Screening crystals of two elements for a target maximum zone-centre phonon frequency without LO shift

Which of 11 crystals of two elements has a maximum zone-centre phonon frequency without LO shift of 373 cm⁻¹, within 10 cm⁻¹? We calculate the maximum zone-centre phonon frequency without LO shift for one candidate at a time with BLYP in SIESTA 5.4.2.

For each candidate, the mean nearest-neighbour distance is known from earlier calculations. The table shows these values.

```
candidate           mean nearest-neighbour distance (Å)
ZrO2 (P4_2/nmc)                                    2.10
Li3Ag (Fm-3m)                                      2.80
ScN (zinc blende)                                  2.14
HfTi3 (P4/mmm)                                     2.95
MoP (WC type)                                      2.51
TaC (WC type)                                      2.30
MgTi3 (Cu3Au type)                                 2.96
ZnO (P4_2/mnm)                                     1.98
WC (WC type)                                       2.23
NbMo (Cmmm)                                        2.82
TiZn (CsCl type)                                   2.74
```

For crystals of two elements, earlier results link the two properties. Those with a larger mean nearest-neighbour distance mostly have a lower maximum zone-centre phonon frequency without LO shift. The next candidate is chosen on this basis. The search begins with MgTi3, which gives 288 cm⁻¹. Below the target, so we move to a smaller mean nearest-neighbour distance. TiZn has 2.74 Å and gives 185 cm⁻¹. The result for TiZn moved away from the target, against the rule of thumb. So mean nearest-neighbour distance is not all that counts. The search goes on. Because the result is too low, TaC is calculated next. Its mean nearest-neighbour distance of 2.30 Å is smaller, and it yields 461 cm⁻¹. A linear estimate from the last two results gives a mean nearest-neighbour distance of about 2.44 Å. The closest remaining candidate is MoP, at 2.51 Å. The result is 373 cm⁻¹. This crystal meets the target of 373 cm⁻¹. The search ends here.